# Matching a wanted formation energy within crystals that contain tellurium

We search 14 crystals that contain tellurium for a formation energy of -0.42 eV/atom, within 0.07 eV/atom, running SevenNet-0+D3(BJ) in SevenNet 0.13.0 on a single candidate at each step.

Below, each candidate appears with its known mean atomic mass.

```
candidate    structure  mean atomic mass (u)
SrLi3AlTe4       P-43m                  71.8
Bi5SbTe6          P3m1                 161.0
Ga4TeSe3          P2/m                  80.4
ZnBeCdTe3         P3m1                  94.9
In2TeSe          P-3m1                 109.1
In2Sb2Te5Se        R3m                 119.0
SrTeO3          P2_1/m                  52.6
Ga2TeSe            R3m                  86.5
Sb4Te2Se3S          Cm                 101.1
SrLi3GaTe4       P-43m                  76.5
Bi2Te3            R-3m                 160.2
Sr2ZnTeO6         C2/m                  46.4
ScSb3Te4Se2        R3m                 107.9
GaTe             P-6m2                  98.7
```

For crystals that contain tellurium, earlier results indicate that the mean atomic mass and the formation energy mostly rise together. The search therefore picks candidates by their mean atomic mass.

A calculation on Sb4Te2Se3S opens the search and returns -0.26 eV/atom. This is too high, so the next candidate has a lower mean atomic mass: ZnBeCdTe3, at 94.9 u. It gives -0.31 eV/atom. Since the value is too high, the next choice is Ga2TeSe, with a lower mean atomic mass of 86.5 u. The calculation returns -0.42 eV/atom. That identifies the crystal in question, which ends the search after three runs.